Finding the strain along [1-100] under uniaxial stress at which ZnAlSbTe (R3m) reaches a target density

Find the strain along [1-100] under uniaxial stress at which ZnAlSbTe (R3m) has a density of 4.918 g/cm³, within 0.005 g/cm³. The runs use PBEsol in the unnamed code. We may compute the crystal at -2, -1, 0, +1 and +2 % and at no other setting.

The first run, at +1 %, gives 4.944 g/cm³. With the value too high and given that stretching a crystal usually lowers its density, the search moves to +2 %. Result: 4.920 g/cm³. Close enough to 4.918 g/cm³, within the tolerance. Done.